The aim was to find, among 13 crystals of space group P-1, one whose formation energy is −0.28 eV/atom to within 0.06 eV/atom. I used rev-vdW-DF2 in VASP and calculated one candidate at a time.

The table below lists the mean nearest-neighbour distance of each candidate, taken from earlier calculations.

```
candidate    mean nearest-neighbour distance (Å)
PbSnS2                                     2.675
Bi6Te3Se4S2                                2.895
PbC2O4                                     1.440
Hf4TiSnS12                                 2.510
AsP2H5O10                                  1.262
Al2Ge4O11                                  1.752
Cd3Br4Cl2                                  2.724
Hg4Se3S                                    2.495
As3H5O10                                   1.324
Ge4Se3S                                    2.528
CuGeH12N2O6                                1.096
Ga2Ge4O11                                  1.765
Sb2Te2Se                                   2.960
```

I relied on a trend seen in earlier results for crystals of space group P-1: where the mean nearest-neighbour distance is larger, the formation energy is mostly higher as well. My first calculation was for CuGeH12N2O6. The result is −0.88 eV/atom. Since the result is too low, the next candidate has a larger mean nearest-neighbour distance. I chose Al2Ge4O11 (1.752 Å), which gives −2.16 eV/atom. The rule of thumb failed for Al2Ge4O11, whose result moved away from the target. The mean nearest-neighbour distance is not the only factor, so I went on with the search. Since the result is too low, the next candidate has a larger mean nearest-neighbour distance. I chose Sb2Te2Se (2.960 Å), which gives −0.17 eV/atom. A straight line through the last two results puts the target at a mean nearest-neighbour distance of about 2.893 Å. Of the remaining candidates, Bi6Te3Se4S2 comes closest (2.895 Å), and it gives −0.31 eV/atom. So this is the crystal that the search was meant to find, reached after four runs.